## Selection of crystals that contain magnesium by volume per atom

The aim was to find which of 15 crystals that contain magnesium had a volume per atom of 7.25 Å³, within 0.80 Å³. The volume per atom was calculated for one candidate at a time with PBE in the unnamed plane-wave code. The following table lists the mean atomic mass of each candidate, which was known before any calculation.

| candidate | structure | mean atomic mass (u) |
|---|---|---|
| MgB3 | P6_3/mmc | 14 |
| MgC | P6_3/mmc | 18 |
| MgB5 | P6/mmm | 13 |
| MgNb2O5 | Cmcm | 36 |
| Mg5Te2 | P-3m1 | 54 |
| MgBPS4 | F-43m | 28 |
| MgZn2S3 | P3m1 | 42 |
| MgB5 | R3m | 13 |
| MgCd3Se4 | Pm-3m | 85 |
| Mg5ZnS6 | P-3m1 | 32 |
| Ba2MgAlC6N6 | Fm-3m | 30 |
| MgI2 | fluorite | 93 |
| Mg2SnO3 | R-3m | 36 |
| Mg2ZnS3 | P4/mmm | 35 |
| MgCd3Se4 | P-43m | 85 |

For crystals that contain magnesium, earlier results indicated that the volume per atom is mostly larger where the mean atomic mass is higher. This was used to pick candidates.

The search started from MgZn2S3, which gave 21.12 Å³. Since the value was too high, MgB5 (P6/mmm) was calculated next, as its mean atomic mass of 13 u was lower. The result was 7.74 Å³. With this, the crystal matching 7.25 Å³ had been found, after two runs.